Screening crystals that contain niobium for a given effective electron mass

Using CP2K 2026.2 with PBE, we calculate the effective electron mass of 14 crystals that contain niobium one at a time until one comes within 0.10 mₑ of 2.66 mₑ. The structures used here come from a prior relaxation with r2SCAN.

From earlier calculations, we have the following values of band gap for the candidates.

<table>
<tr><th>candidate</th><th>structure</th><th>band gap (eV)</th></tr>
<tr><td>Ta5NbO15</td><td>P1</td><td>2.893</td></tr>
<tr><td>NbBiO4</td><td>Cmmm</td><td>1.371</td></tr>
<tr><td>Rb2TaNbO6</td><td>Pmm2</td><td>2.265</td></tr>
<tr><td>TaNb2BiO10</td><td>Amm2</td><td>1.558</td></tr>
<tr><td>Ca2YNbO6</td><td>Cc</td><td>3.401</td></tr>
<tr><td>Li2TaNbO6</td><td>Pmm2</td><td>2.545</td></tr>
<tr><td>Lu2TaNbO8</td><td>P2</td><td>3.532</td></tr>
<tr><td>Ca2NbBiO6</td><td>I4/m</td><td>1.990</td></tr>
<tr><td>Sr2NbBiO6</td><td>I4/m</td><td>2.111</td></tr>
<tr><td>Sr2NbBiO6</td><td>Amm2</td><td>3.341</td></tr>
<tr><td>K6NbSbSe8</td><td>R3</td><td>1.494</td></tr>
<tr><td>Sr4Nb2O9</td><td>P-3m1</td><td>3.078</td></tr>
<tr><td>YNbO4</td><td>Cmmm</td><td>2.265</td></tr>
<tr><td>Ba2NbBiO6</td><td>I4/m</td><td>2.192</td></tr>
</table>

Among crystals that contain niobium, earlier results indicate that the band gap and the effective electron mass tend to rise together. This is used to guide the choice.

Our first calculation, for Ba2NbBiO6, yields 0.55 mₑ. Too low, so a larger band gap is called for. The next choice is Ca2YNbO6, at 3.401 eV, and it yields 2.97 mₑ. The last two results, joined by a straight line, suggest a band gap of about 3.246 eV. The closest remaining match is Sr2NbBiO6 (Amm2), with 3.341 eV, giving 2.70 mₑ. It therefore matches the target of 2.66 mₑ, and the search is complete.